I looked for the pressure at which TiC (rock salt) has a mean nearest-neighbour distance of 2.1511 Å, allowing 0.0010 Å either way, using MACE-MPA-0 in MACE. Runs are possible only at the following settings: 0, 3, 6 and 9 GPa.

The calculation at 9 GPa, the first of the series, gave 2.1443 Å. With the result too low, I relied on the fact that pressure usually brings the atoms closer together. That points towards 3 GPa, which gave 2.1585 Å. The last two runs, joined by a straight line, suggest about 6.1 GPa. At 6 GPa, the nearest setting available, the result was 2.1513 Å. With this result the target is met within the tolerance, after three runs.